Screening of crystals of space group Pm-3m for a target mean nearest-neighbour distance

This section searches 10 crystals of space group Pm-3m for a mean nearest-neighbour distance of 3.7784 Å within 0.0400 Å, calculating one candidate at a time with PET-OMAD-S in UPET 0.3.1. The table below gives the known mean atomic mass of every candidate.

| candidate | mean atomic mass (u) |
|---|---|
| AlNi3C | 43.0 |
| Ca3GeS | 45.0 |
| Nb3MoN4 | 53.8 |
| Ca4Te3S | 71.9 |
| Sc4As3P | 54.4 |
| CaCd3O4 | 55.2 |
| SrPb3Te4 | 152.5 |
| Cs3RbI4 | 124.0 |
| K3IO | 52.0 |
| Ba4S3O | 82.7 |

Earlier results for crystals of space group Pm-3m show that those with a higher mean atomic mass mostly have a larger mean nearest-neighbour distance. This guides the choice of the next candidate.

The first candidate is Sc4As3P, whose mean nearest-neighbour distance comes out as 2.6872 Å.

The value lies below the target. Choosing a higher mean atomic mass, the next candidate is Cs3RbI4 at 124.0 u, giving 3.7797 Å.

With this result the search among the crystals is complete, after two runs.